### Matching a set substitution energy within palladium-doped crystals

Among 11 palladium-doped crystals, the search looks for a substitution energy of 0.54 eV, within 0.06 eV. Each candidate receives its own calculation with r2SCAN+rVV10 in the unnamed plane-wave code.

Earlier calculations give the distance to the site's neighbours of each candidate, as the following table lists.

```json
[
  {"candidate": "Ti", "crystal structure": "hcp", "defect": "Pd-doped, cell of 36 atoms", "mean distance to neighbours (Å)": 2.88},
  {"candidate": "Al8CoCuRu2", "crystal structure": "P4/mmm", "defect": "Pd-doped, cell of 48 atoms", "mean distance to neighbours (Å)": 2.54},
  {"candidate": "Cu2ZnSnSe4", "crystal structure": "I-42m", "defect": "Pd-doped, cell of 32 atoms", "mean distance to neighbours (Å)": 2.48},
  {"candidate": "Sb2S3", "crystal structure": "Pnma", "defect": "Pd-doped, cell of 40 atoms", "mean distance to neighbours (Å)": 2.42},
  {"candidate": "YGa5Co", "crystal structure": "P4/mmm", "defect": "Pd-doped, cell of 28 atoms", "mean distance to neighbours (Å)": 2.54},
  {"candidate": "Co4RuSi10", "crystal structure": "Immm", "defect": "Pd-doped, cell of 30 atoms", "mean distance to neighbours (Å)": 2.47},
  {"candidate": "FeNi3", "crystal structure": "Cu3Au type", "defect": "Pd-doped, cell of 32 atoms", "mean distance to neighbours (Å)": 2.53},
  {"candidate": "NiO2", "crystal structure": "CdI2 type", "defect": "Pd-doped, cell of 54 atoms", "mean distance to neighbours (Å)": 1.97},
  {"candidate": "VPt3", "crystal structure": "I4/mmm", "defect": "Pd-doped, cell of 32 atoms", "mean distance to neighbours (Å)": 2.74},
  {"candidate": "CdSiP2", "crystal structure": "I-42d", "defect": "Pd-doped, cell of 40 atoms", "mean distance to neighbours (Å)": 2.38},
  {"candidate": "Fe", "crystal structure": "bcc", "defect": "Pd-doped, cell of 32 atoms", "mean distance to neighbours (Å)": 2.53}
]
```

Among palladium-doped crystals, a larger distance to the site's neighbours mostly goes with a lower substitution energy, according to earlier results. The search uses this to choose candidates.

Starting with Pd-doped FeNi3, the search obtains 0.83 eV. The result exceeds the target. The search moves to a larger distance to the site's neighbours and takes Pd-doped Al8CoCuRu2 (2.54 Å), which gives 0.51 eV. This crystal meets the target of 0.54 eV, so no further candidate follows.